### Search among crystals that contain selenium for a target elastic constant C11

The aim is to find, among 12 crystals that contain selenium, one with an elastic constant C11 of 67 GPa, within 2 GPa. Candidates are calculated one after the other with PET-OMat-S in UPET. Each candidate has a volume per atom from earlier calculations. These are listed below.

| candidate | volume per atom (Å³) |
|---|---|
| SnSe (P4_2/mmc) | 31.2 |
| Na2Zn2SeC (P4mm) | 18.3 |
| Pt4GeSe5 (R-3m) | 19.1 |
| HgPb2Se3 (P-3m1) | 28.1 |
| MgZn5Te3Se3 (P3m1) | 27.2 |
| Be2CdHgSe4 (P3m1) | 23.4 |
| GaAgSe2 (I-42d) | 25.8 |
| NaLiCu2Se2 (P4mm) | 18.0 |
| Cu8Se3S5 (P3m1) | 18.7 |
| CuGeAsSe (R3m) | 22.6 |
| KLiSe (P4/nmm) | 24.9 |
| Cd6Te3Se2S (P3m1) | 32.4 |

Previous results on crystals that contain selenium indicate that the elastic constant C11 is mostly lower when the volume per atom is larger. This trend directs the search. The first candidate is HgPb2Se3. Its elastic constant C11 comes out as 52 GPa. Below target, so the next candidate is GaAgSe2, with a smaller volume per atom of 25.8 Å³. It gives 68 GPa. The crystal meets the criterion, so no further candidate is needed. Total: two runs.